The question addressed was at what share of Sn replaced by Ge the density of Sn2SeS3 (R-3m) would be 4.751 g/cm³, with a tolerance of 0.020 g/cm³. It was answered by a series of LDA calculations in the unnamed code. No settings other than 0, 25, 50, 75 and 100 % could be used for the runs.

At 0 %, the initial calculation yielded 4.923 g/cm³.

Because the opening run sat at an extreme of the range and its result exceeded the target, the search continued from the one side left open. Setting 25 % was tried next and yielded 4.838 g/cm³.

The last two results, joined by a straight line, pointed to roughly 51 %. Since 50 % was the nearest available setting, the run was made there, giving 4.757 g/cm³.

The value was within the tolerance, so the search concluded after three runs.